This section searches 11 crystals that contain tungsten for a formation energy of -2.41 eV/atom, within 0.10 eV/atom. Calculations are done individually with SIESTA, using AM05.

Values of mean nearest-neighbour distance for each candidate, from earlier calculations, are listed below.

| candidate | structure | mean nearest-neighbour distance (Å) |
|---|---|---|
| Ti2W3 | C2/m | 2.6935 |
| ZrW9 | P-6m2 | 2.7720 |
| W5Mo3 | R32 | 2.5835 |
| Al2W3 | C2/m | 2.6796 |
| Hf2NbWGe8 | Pmmm | 2.7639 |
| Nb3WSi2 | C2 | 2.5656 |
| TiRuWMoO8 | Pm | 1.9297 |
| Au3W | Fm-3m | 2.7794 |
| CsLiWO4 | F-43m | 2.0415 |
| TaPt2WTe8 | P2/m | 2.7198 |
| WMo3N4 | P6_3mc | 2.1370 |

For crystals that contain tungsten, earlier results indicate that a larger mean nearest-neighbour distance mostly goes with a higher formation energy. The next candidate is chosen on this basis.

Hf2NbWGe8 is calculated first and gives -0.28 eV/atom.

Too high. Moving to a smaller mean nearest-neighbour distance, the next run is CsLiWO4 (mean nearest-neighbour distance 2.0415 Å), with a result of -2.35 eV/atom.

With this result the target of -2.41 eV/atom is met. This is the crystal sought.